For V (bcc), the pressure is varied until the density of states near the Fermi level reaches 1.62 states/eV per atom within 0.01 states/eV per atom. All runs use PW91 in Elk. Before these calculations, all structures had been relaxed with PBE. Runs are available only at the following settings: 0, 5, 10 and 20 GPa.

The search starts at 0 GPa, where the result is 1.80 states/eV per atom. With the first run at an end of the range and its value too high, only one direction is left to explore. The workflow continues with 10 GPa: 1.70 states/eV per atom. A straight line through the last two runs reaches the target at about 18.0 GPa. The nearest available setting is 20 GPa, which gives 1.62 states/eV per atom. The target of 1.62 states/eV per atom is met within the tolerance after three runs.